## Finding a set density among crystals that contain fluorine

The question is which of 9 crystals that contain fluorine reaches a density of 2.1 g/cm³, within 0.2 g/cm³. Each candidate is calculated in turn, with rev-vdW-DF2 in Quantum ESPRESSO. Each candidate's mean atomic mass is already available:

```
candidate    structure  mean atomic mass (u)
SnPbF4          P4/nmm                  67.0
Cu2OF2            C2/m                  36.2
BaGeF4          P4/nmm                  47.7
IF3             Cmc2_1                  46.0
AgF2              Pbca                  48.6
CdF2              Pnnm                  50.1
TlF             P4/nmm                 111.7
PF3               P6_3                  22.0
HgF        zinc blende                 109.8
```

Earlier results for crystals that contain fluorine show a trend. Those with a higher mean atomic mass mostly have a higher density. This guides the choice of candidates.

Run 1 is for SnPbF4. It gives 6.8 g/cm³. Too high. So the next candidate has a lower mean atomic mass. This is PF3, at 22.0 u. Result: 2.0 g/cm³. It matches 2.1 g/cm³ within the tolerance. The search ends with this crystal.